For Sr2ZrTiO6 (Pmm2), the aim was to find the pressure at which the effective electron mass reaches 1.232 mₑ, to within 0.030 mₑ. The calculations were made with PBEsol in VASP. The calculations can only be carried out at 2, 4, 6 and 8 GPa, so the answer is limited to these settings.

The first run, at 6 GPa, gave 1.385 mₑ. Since the value was too high and the direction was not yet known, I made a second run at 8 GPa, obtaining 1.253 mₑ. With this result the target is met within the tolerance, after two runs.